# V (bcc): finding the share of V replaced by Nb for a given maximum zone-centre vibration frequency

The task is to find the share of V replaced by Nb at which V (bcc) has a maximum zone-centre vibration frequency of 233 cm⁻¹, within 3 cm⁻¹. The runs use PET-OMAD-S in UPET. The calculations can be done at 0, 25, 50, 75 and 100 % and at no other setting.

Start at 0 %. Result: 269 cm⁻¹. A value that is too high at an end setting leaves one direction open. The search takes that direction. 50 % gives 250 cm⁻¹. A straight line through the last two runs reaches the target at about 95 %. The nearest available setting is 100 %. It gives 217 cm⁻¹. From the last two runs, a straight line puts the target at about 76 %. At 75 % the value is 234 cm⁻¹. This lies within the tolerance. The search ends.